Screening crystals that contain antimony for a target band gap

This search covers 12 crystals that contain antimony. The aim is a band gap of 1.87 eV, within 0.07 eV, calculated with HSE06 in VASP, one crystal after another. The structures come from an earlier relaxation with PBE, a different method from the one used here.

For guidance we list the known mean atomic mass of each candidate:

```
candidate,structure,mean atomic mass (u)
B6Sb3As2P,P31m,51
KHgSb,P-6m2,120
LiCu2SbI6,P4/m,102
Ag3SbS3,R3c,77
CsK3Ag2BiSb,Pm,100
Cs2LiSbBr6,Amm2,87
LaLu2SbO6,R32,71
CdHgSbCl,P3m1,118
K2AuSb,Cmcm,99
BaSbCl,Cc,98
NbSbO4,Pnna,46
BiSb,R3m,165
```

Within crystals that contain antimony, earlier results show that a higher mean atomic mass mostly means a smaller band gap. The search relies on this rule for these crystals only.

CsK3Ag2BiSb goes first, with a band gap of 1.37 eV.

Too low. We pick Cs2LiSbBr6 with a lower mean atomic mass of 87 u and obtain 0.93 eV.

The value for Cs2LiSbBr6 drifts away from the target. The mean atomic mass guides the search only in part, and we proceed. Since the value is too low, we try NbSbO4, which has a lower mean atomic mass (46 u). Result: 3.68 eV.

The linear estimate from the last two results points to a mean atomic mass near 73 u. The closest remaining candidate is LaLu2SbO6, at 71 u. Result: 1.83 eV.

That matches 1.87 eV, and the search ends with this crystal after four runs.